One at a time, 14 crystals that contain carbon are calculated with PBEsol in VASP 6.6.1 until one has a Young's modulus of 402.6 GPa, within 20.0 GPa.

Each candidate has a known volume per atom from earlier calculations. They are as follows.

| candidate | structure | volume per atom (Å³) |
|---|---|---|
| HfTiCN | P3m1 | 10.770 |
| ZrNbCN | P4/mmm | 11.434 |
| Nb6C5N | P-31m | 10.874 |
| B2SeC | I-42d | 9.734 |
| CsRbPdC2 | P3m1 | 27.190 |
| Si2SnC3 | P3m1 | 12.132 |
| Y6GaInC2 | Fm-3m | 22.623 |
| Al2CO | P-4m2 | 11.129 |
| HfTiC2 | P4/mmm | 11.159 |
| Cs3RbPd2C4 | Cm | 27.763 |
| ZnSiCS | P3m1 | 13.833 |
| V2C | CdI2 type | 10.588 |
| HfTiPC | P4/mmm | 13.980 |
| RbSrCO3F | P-6m2 | 16.437 |

For crystals that contain carbon, earlier results link a larger volume per atom with a lower Young's modulus in most cases. That trend steers the choice of candidate.

The first candidate is Nb6C5N, with a Young's modulus of 376.1 GPa. That is too low, so next comes a crystal with a smaller volume per atom: B2SeC, at 9.734 Å³. It gives 421.0 GPa. This is the crystal that was looked for, so the search ends here.